We look for the strain along [0001] under uniaxial stress at which Ga3AlN4 (P3m1) has a volume per atom of 10.817 Å³, within 0.007 Å³. The runs use PET-OMAD-S+D3(BJ) in UPET 0.3.1. We can only run the calculations at -2.25, -1.5, -0.75 and 0 %.

The first run, at 0 %, gives 10.964 Å³. Because stretching a crystal usually gives it more volume, a result that is too high calls for a move toward −1.5 %. That run gives 10.867 Å³.

A straight line through the last two runs reaches the target near −2.27 %. The closest available setting is −2.25 %, which gives 10.821 Å³. So −2.25 % is the answer, with 10.821 Å³. That took three runs.